## Adjustment of thickness of a film with (001) faces toward a set band gap for MgO (rock salt)

The target was a band gap of 5.11 eV for MgO (rock salt), within 0.01 eV, reached by varying the thickness of a film with (001) faces. The calculations used HSE06@PBE in GPAW. The crystal structures had been relaxed with LDA before these calculations. Runs were possible only at 6.2, 8.3, 10.4 and 12.5 Å.

The search started at 12.5 Å, which gave 5.26 eV. The search opened at an extreme setting. The value there exceeded the target, so the next run moved inward to 8.3 Å, which yielded 5.20 eV. The last step went the right way but not far enough, so the next run was at 6.2 Å. It gave 5.11 eV. That met the target of 5.11 eV within the tolerance, which closed the search.

For reference, each run is listed below in order of execution.

<table>
<tr><th>thickness (Å)</th><th>band gap (eV)</th></tr>
<tr><td>12.5</td><td>5.26</td></tr>
<tr><td>8.3</td><td>5.20</td></tr>
<tr><td>6.2</td><td>5.11</td></tr>
</table>